The question here is at which biaxial strain in the (10-10) plane the density of MoSiC2 (P6_3mc) reaches 5.206 g/cm³, within 0.010 g/cm³. We answer it with PBEsol calculations in VASP 6.6.1. The settings available for a run are -1, 0, +1 and +2 %, and nothing in between.

Our first setting is 0 %, which gives 5.347 g/cm³. We know that stretching a crystal usually lowers its density. With the current value too high, the workflow steps to +1 % and obtains 5.278 g/cm³.

Drawing a straight line through the last two points puts the target near +2.0 %. We run at +2 %, the closest setting we can use, and get 5.208 g/cm³. The result falls within the tolerance, which completes the search.